# Computational screening of sheets that contain tellurium by effective hole mass

Which of 10 sheets that contain tellurium has an effective hole mass of 0.26 mₑ, within 0.03 mₑ? We calculate effective hole mass for one candidate at a time, at the rev-vdW-DF2 level with Quantum ESPRESSO.

As a starting point, the table below gives the minimum direct gap of each candidate from earlier calculations.

\begin{tabular}{lrr}
\hline
candidate & form & minimum direct gap (eV) \\
\hline
Pb2TeSe & single layer & 0.94 \\
HgPbTe2 & single layer & 0.46 \\
Bi3SbTe6 & 2 layers & 0.54 \\
CdPTe3 & 2 layers & 0.59 \\
As4Te3S3 & single layer & 1.08 \\
W2TeSe3 & single layer & 1.45 \\
InSiTe3 & single layer & 0.84 \\
FeTe2C2N2 & single layer & 0.97 \\
WTe2 & single layer & 1.11 \\
Ge2Sn2TeS3 & single layer & 0.90 \\
\hline
\end{tabular}

Guided by earlier results for sheets that contain tellurium, in which a larger minimum direct gap mostly accompanies a larger effective hole mass, the search picks candidates accordingly.

For As4Te3S3, the first candidate, the calculated effective hole mass is 0.30 mₑ. Next is FeTe2C2N2, whose minimum direct gap of 0.97 eV is smaller. Its result is 1.70 mₑ. With FeTe2C2N2, the rule of thumb based on minimum direct gap fails, and the result moves away from the target. The search continues. A smaller minimum direct gap is needed, and HgPbTe2 (0.46 eV) is calculated next, returning 0.09 mₑ. Next comes Bi3SbTe6, whose minimum direct gap of 0.54 eV is closest to the linear estimate of 0.51 eV. Its result is 0.27 mₑ. With a result of 0.27 mₑ, Bi3SbTe6 reaches the target of 0.26 mₑ in four runs.